# A search for a given longitudinal speed of sound among crystals of two elements

Which of 12 crystals of two elements has a longitudinal speed of sound of 6.380 km/s, within 0.200 km/s? The longitudinal speed of sound is calculated with MS2 in GPAW 26.7.0, one candidate at a time. Each candidate's mean atomic mass is given below. It does not need to be calculated:

```
candidate             mean atomic mass (u)
PbS (rock salt)                      119.6
NiO (rock salt)                       37.3
Mg2Sn (antifluorite)                  55.8
PbSe (rock salt)                     143.1
InAs (zinc blende)                    94.9
MgO (rock salt)                       20.2
LaS (rock salt)                       85.5
AgCl (rock salt)                      71.7
CdTe (wurtzite)                      120.0
ZnO (rock salt)                       40.7
CdSe (wurtzite)                       95.7
InP (zinc blende)                     72.9
```

Earlier results for crystals of two elements show that those with a higher mean atomic mass mostly have a lower longitudinal speed of sound, and this guides the choice.

Starting with NiO, the result is 7.023 km/s.

Since the result is too high, we pick a crystal with a higher mean atomic mass, namely Mg2Sn (55.8 u), and get 4.716 km/s.

The last two results, joined by a straight line, point to a mean atomic mass of about 42.5 u. Of those left, ZnO with 40.7 u is nearest. It yields 6.431 km/s.

The search among the candidates therefore ends with this crystal, whose result lies within the tolerance.